Ti6GaBSb (P-6): the pressure required for a given volume per atom

It was to be found at which pressure the volume per atom of Ti6GaBSb (P-6) comes to 14.919 Å³, within 0.080 Å³. For this, calculations were run with SevenNet-0 in SevenNet 0.13.0. Calculations are restricted to the settings 0, 4, 8, 12 and 16 GPa, and no others can be run.

A value of 16.086 Å³ was obtained from the first run, at 0 GPa.

It is known that pressure lowers the volume per atom. With the current value too high, the search was therefore moved to 8 GPa, where 15.249 Å³ was found.

The last two runs, joined by a straight line, reach the target at about 11.2 GPa. The run at 12 GPa, the nearest available setting, gave 14.886 Å³.

With this result the target of 14.919 Å³ is reached within the tolerance, and the search was ended after three runs.